This search varies the biaxial strain in the (0001) plane for GaInN2 (P3m1). The target mean nearest-neighbour distance is 2.003 Å, within 0.001 Å. Each run is a calculation with PBE in VASP 6.6.1. The available settings are -3, -2, -1 and 0 %. No other setting can be run.

The first run, at 0 %, gives 2.017 Å. The value so far is too high. Since stretching a crystal usually moves its atoms apart, the next setting is -1 %. It gives 2.010 Å. The last two runs define a straight line. It meets the target near -2.0 %. The closest setting is -2 %, which gives 2.003 Å. This is close enough. The search stops.